The task is to find the strain along [0001] under uniaxial stress that brings the mean nearest-neighbour distance of GaIn2SbAs2 (P3m1) to 2.642 Å, within 0.001 Å, with SevenNet-0 calculations in SevenNet 0.13.0. Calculations are available only at -1.6, -0.8, 0, +0.8 and +1.6 %.

The first run, at 0 %, gives 2.653 Å.

The result is too high, and because stretching a crystal usually moves its atoms apart, the search moves to -1.6 %, where the value is 2.642 Å.

This is close enough to the target, and two runs suffice.